## Finding a crystal with a given Debye temperature among crystals of three elements

The task is to find, among 11 crystals of three elements, one with a Debye temperature of 506 K, within 10 K. Candidates are calculated one after another with PET-OMAD-S in UPET 0.3.1.

The following table collects the volume per atom of the candidates, as obtained in earlier calculations.

| candidate | structure | volume per atom (Å³) |
|---|---|---|
| NaAg3Cl4 | Pm-3m | 20.48 |
| NaPt2S3 | R-3m | 20.20 |
| WSiGe | Cmmm | 14.14 |
| Al4NiOs3 | Im-3m | 13.07 |
| TaW3Si8 | P2/m | 13.61 |
| TiVGe2 | Pmm2 | 14.74 |
| Ge2TeSe | Pm | 24.66 |
| K2W3O9 | P-3m1 | 12.54 |
| HfSnN2 | Ima2 | 16.61 |
| InPd2Ge | Pmn2_1 | 17.09 |
| SrWS4 | I4_1/a | 25.07 |

We can use a trend from earlier results for crystals of three elements: those with a larger volume per atom mostly show a lower Debye temperature.

Starting with NaPt2S3, we obtain 189 K. The result is too low. Going to a smaller volume per atom leads us to K2W3O9 (volume per atom 12.54 Å³), with a result of 593 K. From a straight line through the two most recent results, the target corresponds to a volume per atom of about 14.19 Å³. The closest remaining crystal is WSiGe (14.14 Å³), with a result of 504 K. With this result inside the tolerance, the search stops here, after three runs.